Finding the right pressure for a chosen density in Ti3VO8 (P-4m2)

Calculations with RPBE, run in SIESTA 5.4.2, are used here to find the pressure that brings the density of Ti3VO8 (P-4m2) to 3.910 g/cm³ within 0.009 g/cm³. The search is confined to 0, 2.5, 5 and 7.5 GPa, as these are the only settings at which runs can be made.

The first run, at 0 GPa, gives 3.792 g/cm³. It is well established that pressure raises the density. Given that the current value is too low, 5 GPa is the natural next choice, and it yields 3.914 g/cm³. With that, the target of 3.910 g/cm³ is met within the tolerance after two runs.